At what biaxial strain in the (110) plane does the minimum direct gap of GaN (zinc blende) equal 1.609 eV to within 0.004 eV? This is determined by PBEsol+D3 calculations in PySCF 2.15.1. Crystal structures were relaxed beforehand with r2SCAN. Calculations are available only at the following settings: -3, -2, -1 and 0 %.

Run 1: at -3 %, result 1.692 eV. An extreme setting was used first and gave a value above the target. The search is thus confined to the settings on the opposite side, of which -2 % is taken next. It yields 1.685 eV. The change was in the correct direction but too small. Continuing to -1 % gives 1.656 eV. A straight line through the two most recent runs puts the target at roughly +0.6 %. The next run uses 0 %, the closest possible setting, and yields 1.607 eV. With this result the target of 1.609 eV is reached within the tolerance, and the search stops.